Task for Si2N2O (Cmc2_1): tune the share of Si replaced by Ge until the volume per atom hits 13.25 Å³, within 0.10 Å³. All runs use MACE-MPA-0 in MACE. We can run the calculations only at 0, 25, 50, 75 and 100 %.

First run at 100 %: 14.15 Å³. The first run sits at an end of the available settings and comes out too high. That leaves settings on one side only. Next is 75 %, which gives 13.71 Å³. A straight line through the last two runs reaches the target at about 49 %. The nearest available setting is 50 %, and it gives 13.23 Å³. That lies close enough to 13.25 Å³, and the search ends after three runs.